The bulk modulus of crystals of space group P-1 and the closest match to a target

Of 9 crystals of space group P-1, one is sought whose bulk modulus comes to 190.49 GPa, within 7.00 GPa. Each candidate is calculated in turn with PET-MAD-S 1.6 in UPET 0.3.1.

The formation energy of each candidate is known from earlier calculations and is listed below.

| candidate | formation energy (eV/atom) |
|---|---|
| TaNbMo2As4 | -0.46 |
| AlCuPt2F12 | -2.09 |
| AlAgPt2F12 | -2.06 |
| AlAuPt2F12 | -1.95 |
| KTlAs2F12 | -2.51 |
| HfPt8Mo | -0.55 |
| ScInN2 | -1.06 |
| Hf2NbVN4 | -1.57 |
| TaNbW2Si8 | -0.36 |

Among crystals of space group P-1, a higher formation energy has mostly gone with a higher bulk modulus in earlier results, and the search uses this as a guide.

For the first candidate, AlAuPt2F12, the bulk modulus comes out as 33.75 GPa. The result is too low. A crystal with a higher formation energy follows, HfPt8Mo at -0.55 eV/atom, and gives 212.33 GPa. To lower the result, a crystal with a lower formation energy is taken: ScInN2 (-1.06 eV/atom). Its result is 192.84 GPa. This crystal meets the target of 190.49 GPa within the tolerance and is the one that was looked for.